We sought the strain along [100] under uniaxial stress at which the maximum zone-centre phonon frequency without LO shift of ThFe2Si2 (I4/mmm) reached 442 cm⁻¹ to within 1 cm⁻¹, using r2SCAN calculations in the unnamed code. Only the settings -3.6, -2.4, -1.2 and 0 % were accessible to the calculations.

The first run, at 0 %, gave 422 cm⁻¹.

Because the first run, at an extreme setting, already gave a value that was too low, the search could only move in one direction. -2.4 % came next and gave 437 cm⁻¹.

From a straight line through the last two points, the target lay at about -3.2 %. The run at -3.6 %, the nearest setting, gave 442 cm⁻¹.

This met the target of 442 cm⁻¹ within the tolerance after three runs in total.